Selecting from crystals of two elements by maximum zone-centre phonon frequency without LO shift

Among 11 crystals of two elements, the aim is a maximum zone-centre phonon frequency without LO shift of 130.1 cm⁻¹ within 20.0 cm⁻¹. Candidates are calculated one after another with revPBE+D3 in SIESTA.

The following table lists the known mean atomic mass of every candidate.

| candidate | structure | mean atomic mass (u) |
|---|---|---|
| ZnSe | wurtzite | 72.2 |
| LaCl3 | P6_3/m | 61.3 |
| HgTe | wurtzite | 164.1 |
| LaI3 | P6_3/m | 129.9 |
| BN | wurtzite | 12.4 |
| ZnO | wurtzite | 40.7 |
| CdS | zinc blende | 72.2 |
| Cu2O | Pn-3m | 47.7 |
| HgSe | wurtzite | 139.8 |
| HgS | wurtzite | 116.3 |
| ZnS | wurtzite | 48.7 |

For crystals of two elements, earlier results point to a trend: a higher mean atomic mass mostly comes with a lower maximum zone-centre phonon frequency without LO shift. The choice of candidates follows it.

The search begins with HgSe, which gives 179.5 cm⁻¹.

For HgTe, chosen for its higher mean atomic mass of 164.1 u after a result that was too high, the calculation gives 147.6 cm⁻¹.

The target of 130.1 cm⁻¹ is met within the tolerance by this crystal, and no further candidates are needed.